Searching crystals that contain silicon for a given minimum direct gap

Task: among 15 crystals that contain silicon, find one with a minimum direct gap of 4.893 eV, within 0.200 eV. The minimum direct gap is calculated one candidate at a time with PW91 in PySCF. These calculations used structures already relaxed with PBE. Each candidate comes with a known mean atomic mass, as follows:

```
candidate          mean atomic mass (u)
Si5Ge (P31m)                       35.5
K2BaSi4 (Ima2)                     46.8
SiO2 (rutile)                      20.0
ZrSiO4 (I4_1/amd)                  30.6
SiGePb2C4 (P3m1)                   70.4
SiSn (C2/c)                        73.4
SiC (P6_3mc)                       20.0
Si4SnC5 (P3m1)                     29.1
SiGe (Pm)                          50.4
Si2Ge3 (R3m)                       54.8
Si5Sn (P31m)                       43.2
HfSiO4 (I4_1/amd)                  45.1
SiGe (Pmma)                        50.4
SnSiO4 (Cmmm)                      35.1
SiC (P3m1)                         20.0
```

The choice rests on earlier results for crystals that contain silicon. There, the minimum direct gap is mostly smaller where the mean atomic mass is higher. A first run on Si5Ge returns a minimum direct gap of 0.811 eV. To bring the value up, the next candidate has a lower mean atomic mass: SiO2 (20.0 u). It returns 4.986 eV. Done in two runs: this crystal is the one that was looked for.